Objective: one of 9 crystals that contain indium with an effective hole mass of 0.717 mₑ, to within 0.030 mₑ. Method: r2SCAN in VASP 6.6.1, one candidate per run. For each candidate, the minimum direct gap is available from earlier calculations and is given in the table below.

| candidate | minimum direct gap (eV) |
|---|---|
| YSc2InN4 (C2/m) | 1.63 |
| Al2Ga2InP5 (R3m) | 1.62 |
| Y2GaInS6 (P-6m2) | 0.74 |
| InB3N4 (P-43m) | 3.87 |
| AlInAsP (Cm) | 1.57 |
| AlInO3 (R-3c) | 2.77 |
| Sc4InN5 (I4/mmm) | 0.61 |
| ZnGaInTe4 (I-4) | 1.40 |
| In3SbP2 (Imm2) | 0.32 |

Among crystals that contain indium, previous calculations indicate that those with a larger minimum direct gap mostly have a larger effective hole mass, which is used to select the next candidate.

1. Starting with In3SbP2, the effective hole mass is 0.081 mₑ.
2. The value falls short of the target. Y2GaInS6, whose minimum direct gap is larger at 0.74 eV, is calculated next. It gives 0.734 mₑ.

This is the crystal that was sought, and the search ends.